We look for the share of Mo replaced by W at which the lattice parameter a of Mo2SiC (P-6m2) reaches 2.967 Å within 0.001 Å, and answer this with PBEsol calculations in GPAW 26.7.0. Only the settings 0, 33.3, 50, 83.3 and 100 % are open to calculation.

Our first run uses 100 % and returns 2.971 Å. A first result above the target at the outermost setting leaves only one direction open. The search therefore turns to 50 % and finds 2.961 Å. A straight line through the two latest results crosses the target near 80 %. We therefore calculate at 83.3 %, the nearest setting, and get 2.967 Å. This is close enough to the target of 2.967 Å, which ends the search after three runs.

For reference, the table below collects every run from the preceding paragraphs in chronological order.

| share replaced (%) | a (Å) |
|---|---|
| 100 | 2.971 |
| 50 | 2.961 |
| 83.3 | 2.967 |